Using VASP 6.6.1 with PBEsol, I went through 10 films that contain oxygen one at a time to find one with an electron affinity of 3.364 eV, within 0.100 eV.

For each candidate, the band gap from earlier calculations is as follows.

| candidate | crystal structure | film | band gap (eV) |
|---|---|---|---|
| AlInCO(11-20) | P3m1 | 6.9 Å | 0.2 |
| SrCa3O4(11-20) | R-3m | 8.6 Å | 2.0 |
| Gd2O3(0001) | P-3m1 | 17.5 Å | 3.0 |
| Sc2Si2O7(110) | C2/m | 10.2 Å | 4.2 |
| SrHfO3(001) | Pnma | 11.5 Å | 3.8 |
| Li3Al2GaO6(010) | C2/m | 4.3 Å | 2.4 |
| Sr2ScVO6(100) | I4/m | 11.1 Å | 1.7 |
| Bi2SO2(101) | I4/mmm | 3.6 Å | 1.8 |
| GeTe2O6(010) | P2_1/c | 10.3 Å | 2.5 |
| CaTiO3(100) | Pnma | 8.2 Å | 2.3 |

The choice leans on earlier results for films that contain oxygen, where a larger band gap has mostly meant a smaller electron affinity.

Candidate 1 is SrCa3O4(11-20), with an electron affinity of 1.406 eV. The result is below the target, so the next candidate should have a smaller band gap. Sr2ScVO6(100) has 1.7 eV and comes out at 4.414 eV. The last two results, joined by a straight line, point to a band gap of about 1.8 eV. Among the candidates left, Bi2SO2(101) is nearest, with 1.8 eV, and gives 3.369 eV. That is the one. Finished after three runs.